Among 8 crystals of space group P-3, we look for a crystal whose Young's modulus equals 119.22 GPa within 3.00 GPa. Each candidate is calculated in turn with MACE-MPA-0 in MACE 0.3.16. The following table gives the mean nearest-neighbour distance of each candidate as obtained in earlier calculations.

```
candidate	mean nearest-neighbour distance (Å)
K2TiSb2S6	2.640
K3NaTe2O6	2.176
K2Si2Pb2O7	1.920
Mg4As2O9	1.899
BaLi2MgAs2O8	1.874
Na2TeO3	2.082
LaYCl6	2.830
La2Br3Cl3	2.981
```

In earlier results for crystals of space group P-3, the Young's modulus is mostly lower where the mean nearest-neighbour distance is larger. This guides which candidate we examine next.

1. A first calculation for K3NaTe2O6 gives 35.98 GPa.
2. The value falls short of the target, and we choose BaLi2MgAs2O8, whose mean nearest-neighbour distance is smaller at 1.874 Å. It gives 120.49 GPa.

The result identifies this crystal as the one sought.